Matching a target lattice parameter c in Ta2NbVO10 (Amm2) by varying the pressure

We want to find the pressure at which Ta2NbVO10 (Amm2) has a lattice parameter c of 9.077 Å, allowing a tolerance of 0.030 Å. The calculations use MACE-MPA-0 in MACE. The available settings for this search are 0, 5, 10, 15 and 20 GPa, so the answer has to be taken from these alone.

Starting at 0 GPa, we obtain 9.280 Å. With the value too high, the choice of the next setting follows from the fact that pressure usually shortens the lattice parameters. Accordingly, 10 GPa is tried next, and it yields 8.924 Å.

A straight line through the last two runs reaches the target at about 5.7 GPa. The nearest available setting is 5 GPa, which gives 9.066 Å. The search is therefore complete after three runs.